**Searching crystals that contain selenium for a given density**

Among 8 crystals that contain selenium, one is wanted with a density of 6.5 g/cm³, give or take 0.2 g/cm³. The density comes from SOGGA calculations in VASP 6.6.1, run for one candidate at a time.

Each candidate's mean atomic mass is already available, as listed here.

| candidate | structure | mean atomic mass (u) |
|---|---|---|
| Zn3BeSeS3 | R3m | 47.5 |
| ZnCu2GeSe4 | I-42m | 72.6 |
| MgZn3SeS3 | R3m | 49.4 |
| Hg3Se2S | P3m1 | 132.0 |
| MgBeSe2 | P-4m2 | 47.8 |
| LuSe | rock salt | 127.0 |
| Ge3Te2Se | P-3m1 | 92.0 |
| InAgSe2 | I-42d | 95.2 |

For crystals that contain selenium, earlier results point to a simple pattern: the mean atomic mass and the density tend to rise together. A higher mean atomic mass mostly means a higher density, and the choice follows from that. The first crystal calculated is MgBeSe2. Its density is 3.8 g/cm³. Too low. Moving to a higher mean atomic mass, the next choice is Ge3Te2Se (92.0 u), which yields 6.4 g/cm³. This is the crystal that was being looked for, so the search ends here.